## A crystal with a target volume per atom among crystals of three elements

Which of 12 crystals of three elements has a volume per atom of 18.885 Å³, within 0.800 Å³? I worked through them one at a time with PET-OMAD-S calculations in UPET.

For each candidate I already had the mean atomic mass, shown in this table.

| candidate | structure | mean atomic mass (u) |
|---|---|---|
| K2SeBr6 | Fm-3m | 70.7 |
| Cd4TeS3 | Cm | 84.2 |
| YSc7N8 | Cmmm | 32.2 |
| Si3Ge3C2 | Cm | 40.8 |
| W5MoN6 | P-6m2 | 91.6 |
| Cu4BrCl3 | P-43m | 55.1 |
| MoSi7C8 | R3m | 24.3 |
| MgTlH3 | cubic perovskite | 46.3 |
| Zr2HfN3 | Cm | 67.2 |
| ZnPb4Se5 | I-4m2 | 128.9 |
| AlIn2P3 | I-4m2 | 58.3 |
| In3Sb2P | P3m1 | 103.2 |

For crystals of three elements, earlier results show that those with a higher mean atomic mass mostly have a larger volume per atom, so I used that to guide the choice. I started with In3Sb2P, which gives 31.359 Å³. Since the value is too high, the next choice is AlIn2P3, whose mean atomic mass is lower at 58.3 u. The result is 23.614 Å³. The straight line through the last two points hits the target around a mean atomic mass of 30.9 u. YSc7N8 is closest among the rest, with 32.2 u, and gives 11.550 Å³. Fitting a straight line to the last two results, the target should be at a mean atomic mass of roughly 48.1 u. The closest remaining candidate is MgTlH3 (46.3 u), which gives 12.557 Å³. To bring the value up, Cu4BrCl3 is chosen for its higher mean atomic mass (55.1 u). Result: 19.258 Å³. This is the one, and the search ends here.